For SiO2 (rutile), the strain along [100] under uniaxial stress is varied until the Debye temperature comes to 1164 K within 1 K. Runs use Quantum ESPRESSO with PBEsol. Only the settings -1, 0, +1 and +2 % are available for runs.

A first run at 0 % yields 1174 K. This is too high, and one run does not show which way to go, so a second run is made at -1 %. It gives 1181 K. The linear estimate from the last two runs is about +1.4 %. The next run uses the nearest available setting, +1 %, and gives 1169 K. The last two runs give a linear estimate of about +1.8 %, so the next run is at +2 %, the nearest available setting. It gives 1164 K. The result lies within the tolerance of the target, and the search stops after four runs.